The question here is which of 13 crystals of space group Cm has a band gap of 0.420 eV, to within 0.100 eV. I calculated the band gap of the candidates one after another with SCAN, using VASP. All calculations start from structures that I relaxed previously with PBEsol. The candidates and their known mean atomic masses are shown in the table below.

| candidate | mean atomic mass (u) |
|---|---|
| Zn2CdO3 | 48.53 |
| Y2VGaO7 | 37.32 |
| Si10GeC | 30.46 |
| Ta2NbSbO10 | 52.61 |
| Al3AgSn | 61.51 |
| GaAlSb2 | 85.06 |
| InB2AsN2 | 39.90 |
| SiGeN2O | 28.95 |
| MgZn3S4 | 43.59 |
| Ta3Nb2C5 | 78.87 |
| Ti4SN4O | 29.56 |
| Ge3C | 57.48 |
| VW2Si3Ge3 | 80.09 |

For crystals of space group Cm, previous results indicate that the band gap is mostly smaller when the mean atomic mass is higher. This guided my selection.

The first candidate was Y2VGaO7, for which I obtained a band gap of 3.280 eV.

Since the result is above the target, the next candidate was VW2Si3Ge3, with a higher mean atomic mass of 80.09 u. This gave 0.000 eV.

A linear estimate from the last two results places the target near a mean atomic mass of 74.61 u. The nearest remaining candidate is Ta3Nb2C5, with 78.87 u, which gave 0.000 eV.

That is too low. Moving to a lower mean atomic mass, I calculated Al3AgSn, whose mean atomic mass is 61.51 u, and found 0.000 eV.

The value falls short of the target. I therefore chose a candidate with a lower mean atomic mass, namely Ge3C (57.48 u), and obtained 0.000 eV.

This is too low, so I turned to a crystal with a lower mean atomic mass: Zn2CdO3, whose mean atomic mass is 48.53 u. It gave 0.461 eV.

This crystal is therefore the one I was looking for.